We want the ionisation energy of Zn2SeS (P3m1) to come to 5.98 eV, within 0.01 eV, by changing the thickness of a film with (11-20) faces. Calculations with PBEsol in the unnamed plane-wave code show when it does. Only the settings 3.9, 5.8, 7.8 and 9.7 Å are available for runs.

At 5.8 Å, the first result is 6.05 eV. This is above the target, but one point does not give a direction. A second run at 9.7 Å gives 5.85 eV.

The target lies between the results at 5.8 Å and 9.7 Å, so we try 7.8 Å, which lies between them. It gives 5.98 eV. This is within the tolerance, so the search stops here.